The goal is to find, among 13 crystals that contain aluminium, one with an estimated Vickers hardness of 2.09 GPa to within 0.40 GPa. We compute the estimated Vickers hardness candidate by candidate, using PET-OMat-S in UPET. Here is the mean nearest-neighbour distance for every candidate, taken from earlier calculations:

| candidate | structure | mean nearest-neighbour distance (Å) |
|---|---|---|
| Al2GaIn4B3Sb10 | C2 | 2.504 |
| AlGaIn4Sb6 | Pm | 2.773 |
| Al3GaInP5 | R3m | 2.396 |
| AlGa2BN4 | P-42m | 1.756 |
| Al2Ga2SbAsP2 | P-4 | 2.439 |
| AlGa2In3N6 | Cm | 1.997 |
| Al5As2N3 | I-4m2 | 2.057 |
| Al3PN2 | Imm2 | 1.986 |
| AlGa2SbAs2 | Imm2 | 2.536 |
| Al3InP4 | P-43m | 2.414 |
| Al3GaIn4As8 | I-4m2 | 2.544 |
| AlIn2As2N | Imm2 | 2.351 |
| Al3Ga2InAs5P | Cm | 2.466 |

Going by earlier results for crystals that contain aluminium, those whose mean nearest-neighbour distance is larger mostly have an estimated Vickers hardness that is lower. That steers the next pick.

The search opens with Al5As2N3, with an estimated Vickers hardness of 7.48 GPa. The value is too high. A crystal with a larger mean nearest-neighbour distance is taken next, AlIn2As2N (2.351 Å), and gives 2.02 GPa. So this is the crystal we were looking for.